Question: which pressure gives ZrH2 (I4/mmm) a basal-plane product of resistivity and mean free path of 19.563 ×10⁻¹⁶ Ω m², within 0.040 ×10⁻¹⁶ Ω m²? It is answered by runs with r2SCAN in the unnamed plane-wave code. At settings other than 0, 4, 8 and 16 GPa, no runs are possible.

Run one is made at 0 GPa and gives 19.917 ×10⁻¹⁶ Ω m². Result of the first run: too high, at an extreme setting. That leaves the settings on one side only. Next: 4 GPa, which gives 19.784 ×10⁻¹⁶ Ω m². A straight line through the last two runs reaches the target at about 10.6 GPa. The nearest available setting is 8 GPa, which gives 19.590 ×10⁻¹⁶ Ω m². Since this lies within the tolerance of the target value, no further runs are needed.

For reference, here are all the runs in the sequence in which they were made.

| pressure (GPa) | basal-plane product of resistivity and mean free path (×10⁻¹⁶ Ω m²) |
|---|---|
| 0 | 19.917 |
| 4 | 19.784 |
| 8 | 19.590 |